Using VASP 6.6.1 and PBE+D3(BJ), we sought the biaxial strain in the (0001) plane at which the mean nearest-neighbour distance of WSe2 (P6_3/mmc) comes to 2.520 Å, with a tolerance of 0.001 Å. We can run at -3, -2, -1 and 0 % and at no other setting.

At 0 %, the starting value is 2.536 Å. The value so far is too high. Since stretching a crystal usually moves its atoms apart, the next setting is −1 %, which gives 2.530 Å. From a straight line through the last two runs, the estimate is −2.7 %. The run at −3 %, nearest to it, gives 2.520 Å. This lies close enough to the target of 2.520 Å, and the search is complete after three runs.

Every run, listed in the order it was made:

```
strain (%)  mean nearest-neighbour distance (Å)
0                                         2.536
−1                                        2.530
−3                                        2.520
```